## Maximum atomic spin moment of MnZn3 (P4/mmm) as a function of biaxial strain in the (001) plane, and where it meets the target

At what biaxial strain in the (001) plane does the maximum atomic spin moment of MnZn3 (P4/mmm) come to 2.627 μB, within 0.007 μB? The runs below, done with PBE in FLEUR MaX-R8.1, answer this. Before these calculations, the structures had been relaxed with PBEsol. I should say that runs are possible at -0.8, 0, +0.8 and +1.6 % and at nothing in between.

The first run, at +1.6 %, gave 2.772 μB. Next comes +0.8 %, with a result of 2.729 μB. The reason for this choice is that the first run, at an end of the available settings, gave a value that was too high, which leaves only one side open. A linear estimate from the last two runs gives about −1.10 %. The next run was therefore at −0.8 %, the nearest available setting, with a result of 2.629 μB. This result is close enough to 2.627 μB, so no further runs are needed. The search took three runs in total.